Calculations with r2SCAN, run in VASP, can tell us at which biaxial strain in the (11-20) plane the band gap of NaTaN2 (R-3m) comes to 1.41 eV, within a tolerance of 0.01 eV. Only the following settings can be computed: -2.4, -1.6, -0.8 and 0 %.

Starting at 0 %, the calculation returns 1.59 eV. The first run already used a setting at one end of the available range, and its result came out too high. That leaves only settings on one side to try, so the next run uses −0.8 %. It gives 1.53 eV. Following a straight line through the latest two runs leads to roughly −2.40 %. At −2.4 %, the closest setting, the value is 1.41 eV. With this, the target of 1.41 eV is met within the tolerance, and no further runs are needed.